The aim is to find the share of Rh replaced by Co at which Rh (fcc) has a density of 9.660 g/cm³, within 0.200 g/cm³. Method: MACE-MPA-0 in MACE 0.3.16. The search is limited to 0, 25, 50, 75 and 100 %, as runs at other settings are not possible.

Starting at 100 % gives 8.977 g/cm³. Starting at the extreme setting left a value that is too low. Every remaining setting lies on one side. The next run uses 50 % and gives 10.460 g/cm³. A linear estimate from the last two runs puts the target near 77 %. The closest setting, 75 %, gives 9.690 g/cm³. 75 % gives 9.690 g/cm³. That meets the target, after three runs.